**Effect of biaxial strain in the (001) plane on the minimum direct gap of SrSiO3 (cubic perovskite)**

Target: a minimum direct gap of 3.860 eV for SrSiO3 (cubic perovskite), within 0.010 eV. Setting varied: biaxial strain in the (001) plane. Method: PBEsol in Quantum ESPRESSO. Keep in mind that the calculations are available at -1.5, -1, -0.5 and 0 % and at no other settings.

At 0 %, the result is 3.699 eV. We began at the edge of the range of settings, and the value fell short. The search can only continue on the remaining side, and the next candidate is −0.5 %, giving 3.776 eV.

Drawing a straight line through the last two results, the target falls at about −1.05 %. The nearest setting we can use is −1 %. It gives 3.854 eV. This is acceptably close to the target of 3.860 eV, so the search is complete.